### Finding the biaxial strain in the (0001) plane that gives SnTe (rock salt) the wanted mean nearest-neighbour distance

At which biaxial strain in the (0001) plane does the mean nearest-neighbour distance of SnTe (rock salt) reach 3.153 Å, within 0.001 Å? We answer this with PBEsol calculations in GPAW 26.7.0. We can run the calculations only at 0, +0.75, +1.5 and +2.25 %.

Starting at 0 %, we obtain 3.137 Å. The current value is too low. Physics tells us that stretching a crystal usually moves its atoms apart. On that basis we pick +0.75 % next and get 3.145 Å.

Fitting a straight line to the last two runs puts the target near +1.50 %. We take +1.5 %, the closest setting, which yields 3.153 Å. The result falls within the tolerance, and we stop after three runs.